The target is a lattice parameter a of 4.2362 Å for GeSn (Pmma). A deviation of up to 0.0100 Å is acceptable. We change the share of Sn replaced by In and calculate with LDA in CP2K. Only the following settings can be chosen for a run: 0, 6.25, 12.5 and 25 %.

At 6.25 %, the first calculation yields 4.1980 Å.

This value is too low. One run does not tell us which way to go. So we make a second run at 12.5 %, which gives 4.1496 Å.

Let us use a straight line through the last two results. It suggests about 1.3 %. The closest setting we can run is 0 %. The result there is 4.2389 Å.

This is within the tolerance. So the search stops here.

Here are all the runs from this text, one per row, in the order they were made.

```
share replaced (%)   a (Å)
6.25                4.1980
12.5                4.1496
0                   4.2389
```